Which strain along a shortest lattice vector under uniaxial stress gives BiSbTeSe2 (single layer) the required mean nearest-neighbour distance

PBE+D3(BJ) calculations in GPAW 26.7.0 locate the strain along a shortest lattice vector under uniaxial stress that gives BiSbTeSe2 (single layer) a mean nearest-neighbour distance of 2.8907 Å, within 0.0006 Å. We can run calculations only at 0, +1, +2 and +4 %.

The first run, at 0 %, gives 2.8961 Å. The search opens at the extreme end of the range, and the result there is too high. That leaves settings on one side only. We run +2 % next and obtain 2.8896 Å. The target lies between the results at 0 % and +2 %, so the next run uses +1 %, between them. It gives 2.8927 Å. The available settings do not include one that hits the target. Settings +1 % and +2 % are adjacent and their results enclose 2.8907 Å, but both miss the tolerance. Setting +2 % gives the closer value, 2.8896 Å. A straight line through the two results crosses the target at about +1.6 %.